### Tuning the Fermi velocity of Ni2AsP (P-6m2) by biaxial strain in the (0001) plane

Calculations with r2SCAN, performed in GPAW, are used to determine the biaxial strain in the (0001) plane at which Ni2AsP (P-6m2) attains a Fermi velocity of 5.681 ×10⁵ m/s, within 0.040 ×10⁵ m/s. These calculations used structures relaxed in advance with PBEsol. Results may be obtained at 0, +1, +2 and +3 %, but not at intermediate or other settings.

The search begins at 0 %, where the result is 6.225 ×10⁵ m/s.

At the limit of the range the value obtained was higher than required. The search therefore moves inward to +2 %, for which the calculation gives 5.670 ×10⁵ m/s.

As this is within the tolerance of the target value, no further runs were made. The search required two runs.